Using r2SCAN in the unnamed plane-wave code, we search for the biaxial strain in the (001) plane that gives Mo (bcc) a phonon-limited resistivity at 300 K of 5.19 μΩ cm, within 0.05 μΩ cm. At settings other than -1.6, -0.8, 0, +0.8 and +1.6 %, no runs could be done.

The first run, at 0 %, gives 5.38 μΩ cm. This is too high, and one run does not show which way to go, so a second run is made at -1.6 %. It gives 5.08 μΩ cm. A linear estimate from the last two runs puts the target at about -1.01 %, so the next run is at -0.8 %, the nearest setting available. It gives 5.22 μΩ cm. This is within the tolerance, so the search ended after three runs.